This page records a search for the biaxial strain in the (010) plane at which the volume per atom of ZrHfW2P4 (Pmm2) comes to 16.132 Å³, with a tolerance of 0.010 Å³. All runs use CHGNet 0.3.0 in the chgnet package. The set of possible runs is fixed: -2.25, -1.5, -0.75 and 0 %.

The search begins with a run at 0 %, giving 16.271 Å³.

As stretching a crystal usually gives it more volume, and the result so far is too high, -1.5 % is tried next. It yields 16.130 Å³.

That is within the tolerance, and the search is complete.